Which of the crystals of space group P4/mmm had the bulk modulus we wanted

Here the task was to find, among 8 crystals of space group P4/mmm, a crystal with a bulk modulus of 137.69 GPa (tolerance 2.00 GPa). We worked through them one by one with optPBE-vdW calculations in VASP 6.6.1. The table below gave the volume per atom for every candidate, taken from earlier calculations.

| candidate | volume per atom (Å³) |
|---|---|
| MnGa2 | 16.2 |
| MnAl2 | 16.1 |
| TiVN2 | 9.2 |
| MnIn2 | 21.8 |
| InNi2Au | 15.1 |
| InCu2Au | 16.2 |
| InAg2Au | 19.3 |
| SrAgO2 | 15.4 |

Earlier work on crystals of space group P4/mmm had shown that a larger volume per atom mostly meant a lower bulk modulus, so we chose accordingly.

First up was MnGa2. Its bulk modulus was 93.15 GPa. Since the result was below the target, we moved to a smaller volume per atom and took InNi2Au (15.1 Å³), which gave 136.60 GPa. So InNi2Au met the target, at 136.60 GPa.